On the transverse speed of sound of crystals that contain tin and the choice of a crystal with a set value

Which of 15 crystals that contain tin comes to a transverse speed of sound of 4.10 km/s, within 0.10 km/s, was determined through successive PET-MAD-S 1.6+D3(BJ) calculations in UPET, one candidate per run. The candidates are listed below together with their known mean atomic masses.

| candidate | structure | mean atomic mass (u) |
|---|---|---|
| Mg2Sn | antifluorite | 55.77 |
| Zr3HfSn4S16 | P2/m | 60.00 |
| GeSn2N4 | P2_1/m | 52.30 |
| GeSnO4 | P-42_1m | 42.56 |
| Zn4Ge2SnPbAs8 | C2 | 83.25 |
| CsSnBr3 | cubic perovskite | 98.27 |
| GeSnTe3S | P1 | 101.03 |
| Ti2SnPbO6 | I4mm | 51.76 |
| CsSnI3 | cubic perovskite | 126.46 |
| HfSiSn2O8 | Cmmm | 47.67 |
| CsSnCl3 | cubic perovskite | 71.59 |
| SnC | zinc blende | 65.36 |
| Sn3N4 | P6_3/m | 58.88 |
| CsRbSnCl6 | F-43m | 61.09 |
| CsRbSnF6 | P3m1 | 50.12 |

For crystals that contain tin, earlier calculations indicate that the transverse speed of sound is mostly lower where the mean atomic mass is higher. The search made use of this.

For GeSnTe3S, the first crystal calculated, the transverse speed of sound is 1.56 km/s. The value being too low, the search turns to GeSnO4, which has a lower mean atomic mass (42.56 u). Its calculated value is 4.15 km/s. Its result meets the target of 4.10 km/s within the tolerance, which identifies it as the crystal sought.